Debye temperature of Zr2Hf3N5 (C2/m) as a function of share of Hf replaced by Nb

At what share of Hf replaced by Nb is the Debye temperature of Zr2Hf3N5 (C2/m) equal to 481.17 K, within 2.00 K? SevenNet-0 calculations in SevenNet give the answer. The available settings are 0, 33.3, 66.7 and 100 %, and no others can be run.

The search starts at 33.3 %, with a result of 456.81 K. That is too low, and one run does not show which way to go. A second run at 100 % gives 481.25 K. The result lies within the tolerance, so no further run is needed. An interpolation between the runs gives about 99.8 % for exactly 481.17 K.